We look for the biaxial strain in the (0001) plane at which PdTe2 (CdI2 type) has a c-axis Drude plasma energy of 5.1 eV, within 0.1 eV, and run PBEsol calculations in the unnamed code to find it. The workflow accepts only -2.4, -1.2, 0, +1.2 and +2.4 % as settings, so the answer has to come from this list.

We begin with −2.4 %, which gives 5.8 eV. We begin at the edge of the range and get a value that is too high. This leaves one direction open, so we continue with −1.2 % and obtain 5.5 eV. From the last two runs, a linear estimate gives about +0.4 %. The nearest setting we can use is 0 %, and it gives 5.4 eV. Fitting a straight line to the last two runs puts the target near +3.6 %. We take +2.4 %, the closest setting, which yields 5.1 eV. The result falls within the tolerance, and we stop after four runs.